**Determination of the pressure that sets the density of GaBN2 (P-62m)**

At which pressure does the density of GaBN2 (P-62m) come to 4.26 g/cm³, to within 0.01 g/cm³? Calculations with LDA in VASP are used to find out. Permitted settings for the runs: 0, 0.5, 1 and 2 GPa.

Run 1 at 0 GPa gives 4.15 g/cm³. So far the value is too low. It is known that pressure raises the density. The next setting is therefore 0.5 GPa, which gives 4.21 g/cm³. A straight line through the last two runs reaches the target at about 0.92 GPa. The nearest available setting is 1 GPa, which gives 4.26 g/cm³. This is within the tolerance, and the search ends.